Setting the density of Al2AsP (Cm) by varying the pressure

At which pressure does the density of Al2AsP (Cm) reach 3.27 g/cm³, within 0.01 g/cm³? Runs with PBEsol in VASP answer this. The choice is limited to 0, 1.5, 3 and 6 GPa, since calculations are possible at these settings and at no others.

First, 0 GPa: the run gives 3.07 g/cm³.

It is known that pressure raises the density. Because the current value is too low, the next run used 1.5 GPa and obtained 3.12 g/cm³.

A straight line through the last two runs reaches the target at about 6.0 GPa. The nearest available setting, 6 GPa, gives 3.27 g/cm³.

The target is met at 6 GPa, with 3.27 g/cm³. That took three runs.